The density of In4SeS3 (P-3m1) as a function of biaxial strain in the (0001) plane

We want to find the biaxial strain in the (0001) plane at which In4SeS3 (P-3m1) has a density of 4.80 g/cm³, to within 0.01 g/cm³. The calculations use PBE+D3(BJ) in VASP 6.6.1. Calculations can be done at -1, 0, +1 and +2 % and at no other settings.

The first run, at 0 %, gives 4.86 g/cm³.

So far the result is too high. We know that stretching a crystal usually lowers its density. That points us to +1 %, and this run gives 4.80 g/cm³.

That is within the tolerance, so the search ends here after two runs.